Target: a volume per atom of 11.76 Å³ for BiVO4 (P-4m2), within 0.10 Å³. The pressure is varied. Runs use PBE in VASP. Runs are available only at 0, 5, 10 and 20 GPa.

At 0 GPa, the first run gives 12.37 Å³.

So far the value is too high. The search moves to 10 GPa because pressure lowers the volume per atom. Result: 11.34 Å³.

A straight line through the last two runs reaches the target at about 5.9 GPa. The nearest setting available is 5 GPa. It gives 11.80 Å³.

This meets the target of 11.76 Å³. No further runs.